Among 12 crystals with the rock-salt structure, I look for one whose volume per atom is 24.508 Å³ within 0.700 Å³. Each candidate gets its own AM05 calculation in SIESTA. The candidates and their known mean atomic mass are as follows.

```
candidate  mean atomic mass (u)
ScSb                      83.36
ZrN                       52.62
CdS                       72.23
LaS                       85.48
GeSe                      75.80
YSb                      105.33
LiBr                      43.42
BaS                       84.70
KCl                       37.27
YP                        59.94
CsBr                     106.41
SrTe                     107.61
```

Among crystals with the rock-salt structure, a higher mean atomic mass has mostly gone with a larger volume per atom in earlier results, and this guides my choice. My first run is for YSb, and the result is 28.711 Å³. Above the target. A crystal with a lower mean atomic mass comes next, BaS with 84.70 u, giving 32.391 Å³. With BaS the result went the wrong way, which shows that the mean atomic mass is not the only factor. I carry on. Since the result is too high, we look for a lower mean atomic mass. YP has 59.94 u. Its result is 22.031 Å³. The straight line through the last two results crosses the target at a mean atomic mass near 65.86 u. The nearest candidate still open is CdS, with 72.23 u, and its result is 19.850 Å³. The result for CdS moved away from the target, against the rule of thumb, so the mean atomic mass is not all that counts. I continue the search. Since the value is too low, the next choice is ScSb, with a higher mean atomic mass of 83.36 u. The calculation returns 24.673 Å³. This crystal meets the target, and I end the search.